**Finding the biaxial strain in the (010) plane that gives Ta2GeTe (Imm2) a target mean nearest-neighbour distance**

This search looks for the biaxial strain in the (010) plane that brings the mean nearest-neighbour distance of Ta2GeTe (Imm2) to 2.6463 Å, to within 0.0010 Å, using PBEsol calculations in VASP 6.6.1. Calculations can be performed at -3, -1.5, 0, +1.5 and +3 % only.

A first calculation at 0 % gives 2.6565 Å. The result is too high, and because stretching a crystal usually moves its atoms apart, the search moves to -1.5 %. This run gives 2.6508 Å. The last two runs define a straight line that meets the target at about -2.7 %. The nearest possible setting, -3 %, yields 2.6466 Å. This is within the tolerance of the target, and the search ends after three runs.